A screen of crystals that contain cadmium for a given lattice thermal conductivity at 300 K

Which of 14 crystals that contain cadmium has a lattice thermal conductivity at 300 K of 4.7 W/(m K), within 0.5 W/(m K)? We calculate the lattice thermal conductivity at 300 K for one candidate at a time, with PBEsol in VASP.

Each candidate's mean atomic mass is known in advance. It is listed below.

| candidate | structure | mean atomic mass (u) |
|---|---|---|
| Cd3HgTe4 | P3m1 | 131.03 |
| Zn3CdO4 | Pmm2 | 46.57 |
| CdAg2SnTe4 | I-42m | 119.66 |
| GaIn3Cd2O8 | R-3m | 54.79 |
| MgCdSe2 | P-4m2 | 73.66 |
| CdPbP2 | I-42d | 95.39 |
| CdAg2SiTe4 | I-42m | 108.33 |
| BeCdSe2 | P-4m2 | 69.84 |
| ZnCdSeS | P3m1 | 72.21 |
| MgCdTe2 | I-42d | 97.98 |
| Cd2HgTe3 | Imm2 | 134.70 |
| ZnCd2S3 | I-4m2 | 64.40 |
| Mg2ZnCdO4 | R-3m | 36.30 |
| Zn2CdSe3 | Imm2 | 80.01 |

Earlier results hold a useful hint for crystals that contain cadmium. Those with a higher mean atomic mass tend to have a lower lattice thermal conductivity at 300 K. So the mean atomic mass guides the search. We begin with CdAg2SnTe4 and obtain 1.7 W/(m K). Too low. We need a lower mean atomic mass, so we take MgCdTe2 (97.98 u). It gives 4.5 W/(m K). This crystal meets the target of 4.7 W/(m K). The search ends after two runs.